## Determining the strain along [11-20] under uniaxial stress that yields a target band gap in MgZnGe2O6 (R3)

Calculations with LDA in SIESTA 5.4.2 are used to find the strain along [11-20] under uniaxial stress at which the band gap of MgZnGe2O6 (R3) matches 3.03 eV, with a tolerance of 0.01 eV. The calculations were performed on crystal structures that had first been relaxed with PBEsol. Runs were possible at -2.4, -1.2, 0, +1.2 and +2.4 % only, and the discussion below is confined to these settings.

The search begins at 0 %, where the result is 2.94 eV. The value lies below the target. To establish the direction of the dependence, the calculation is repeated at +2.4 %, where the result is 2.80 eV.

Linear estimation from the two latest runs suggests a setting of about -1.5 %. The nearest available choice, -1.2 %, is calculated next and yields 3.00 eV. Proceeding in the same direction, as the last step was insufficient, the next run at -2.4 % yields 3.03 eV. With this result, the target of 3.03 eV is met within the tolerance, and the search concludes after four runs.